Among 9 crystals of space group I4/mmm, the aim is a shear modulus of 444.41 GPa within 3.00 GPa. Candidates are calculated one after another with r2SCAN in the unnamed code. For each candidate, earlier calculations provide the mean nearest-neighbour distance:

| candidate | mean nearest-neighbour distance (Å) |
|---|---|
| C | 1.52 |
| Na4MgTe2Cl2 | 2.77 |
| AlCu2 | 2.52 |
| TaGa3 | 2.68 |
| CoSi2 | 2.31 |
| TiCo2Si2 | 2.32 |
| V7Co | 2.53 |
| ThOs2Ge2 | 2.62 |
| La3TeS2 | 2.95 |

Guiding the choice is a trend seen in earlier results for crystals of space group I4/mmm: a larger mean nearest-neighbour distance mostly goes with a lower shear modulus.

A first calculation, for La3TeS2, yields a shear modulus of 34.85 GPa. Too low. Moving to a smaller mean nearest-neighbour distance, the next choice is CoSi2 (2.31 Å), which yields 88.77 GPa. With the value below the target, C is tried next for its smaller mean nearest-neighbour distance of 1.52 Å. The result is 443.08 GPa. This is the crystal that was looked for, and the search ends here.